**Finding a given Debye temperature among crystals of the CsCl type**

I looked for a crystal among 11 crystals of the CsCl type with a Debye temperature of 153.74 K within 10.00 K, calculating one candidate at a time with PBEsol in GPAW.

Each candidate's mean atomic mass is known beforehand and listed here.

```
candidate  mean atomic mass (u)
FeCo                       57.4
NiGe                       65.7
CaPd                       73.2
MnRh                       78.9
VMn                        52.9
LiMg                       15.6
SrHg                      144.1
YCu                        76.2
AuSn                      157.8
BaHg                      169.0
TiNb                       70.4
```

Earlier results for crystals of the CsCl type show that those with a higher mean atomic mass mostly have a lower Debye temperature. I used this to choose the candidates. I started with MnRh. Its Debye temperature comes out as 436.46 K. Since the value is too high, the next choice is AuSn, whose mean atomic mass is higher at 157.8 u. The result is 80.35 K. A linear estimate through the last two results puts the mean atomic mass at about 141.5 u. The nearest remaining crystal, SrHg at 144.1 u, gives 158.76 K. This is the crystal in question. The search is finished after three runs.